Question: which of 10 films with (001) faces has a band gap of 2.8 eV, within 0.1 eV? Band gap was calculated one candidate at a time with PBEsol in VASP.

Each candidate already has a calculated mean nearest-neighbour distance from earlier work. These are the values:

```
candidate         crystal structure                    film  mean nearest-neighbour distance (Å)
HfN(001)                  rock salt                  18.0 Å                                2.213
ZnWO4(001)                     P2/c                   9.8 Å                                1.846
FeCo3(001)                        –  8 Å, Fe at the surface                                2.428
Pb2P2S7(001)                     C2                  21.8 Å                                2.170
NiRuMo(001)                    C2/m                  12.0 Å                                2.521
AlGaInN3(001)                  P2_1                  14.7 Å                                1.917
ScBi(001)                 rock salt                   5.9 Å                                2.964
PbSe(001)                 rock salt                   9.1 Å                                2.962
RbLiF2(001)                    C2/c                  11.6 Å                                2.045
Ta3In3Te4O8(001)                  –  8 Å, Te at the surface                                2.136
```

Previous results for films with (001) faces say that a larger mean nearest-neighbour distance mostly means a smaller band gap, at least within this group. The search relies on that. I started with HfN(001). Result: 0.0 eV. Since the value is too low, a smaller mean nearest-neighbour distance is needed. ZnWO4(001), with 1.846 Å, gives 2.8 eV. Within tolerance: ZnWO4(001) gives 2.8 eV. Total: two runs.